Aim: find the biaxial strain in the (001) plane at which Ti3SiO8 (C2/m) has a band gap of 1.52 eV (tolerance 0.01 eV). Method: PBEsol, run in VASP 6.6.1. Calculations are limited to the settings -2, -1, 0, +1 and +2 %.

Run 1, at -1 %, gives 1.46 eV. Too low so far, and one run does not show which way to move. Second run at +1 %: 1.38 eV. The last two runs, joined by a straight line, meet the target at roughly -2.5 %. Using -2 %, the nearest available, gives 1.52 eV. This is close enough to 1.52 eV, so the search ends here, after three runs.